The target is an electron affinity of 3.840 eV, with a tolerance of 0.070 eV. There are 8 single layers to choose from. Each electron affinity comes from a PBEsol+SOC calculation in VASP. The crystal structures were relaxed with PBEsol before these calculations. Previously calculated values of the band gap are shown below. Each row is one candidate.

```
candidate  band gap (eV)
LiBr               5.218
SnSeS              0.822
ZrSeS              0.343
AuBr               0.331
WS2                1.657
AgBr               1.645
CuBr               1.560
BaBi2Te4           0.523
```

The choice of candidate relies on earlier results for single layers. In those results, the electron affinity is mostly smaller where the band gap is larger.

For SnSeS, the first candidate, the electron affinity is 5.315 eV.

The value is too high. The next crystal, WS2, has a larger band gap of 1.657 eV. The result is 3.840 eV.

This crystal is the one that was searched for.